TaVN2 (P-6m2): biaxial strain in the (0001) plane required for a given mean nearest-neighbour distance

Problem: at which biaxial strain in the (0001) plane does the mean nearest-neighbour distance of TaVN2 (P-6m2) reach 2.103 Å, within 0.002 Å? Calculations with PBEsol in VASP answer this. Admissible settings: -2, -1, 0, +1 and +2 %. No intermediate values can be computed.

The first run, at 0 %, gives 2.114 Å. The last result is too high, and stretching a crystal usually moves its atoms apart. Accordingly, -1 % is tried next. It yields 2.103 Å. The result lies within the tolerance, and the search stops here, after two runs.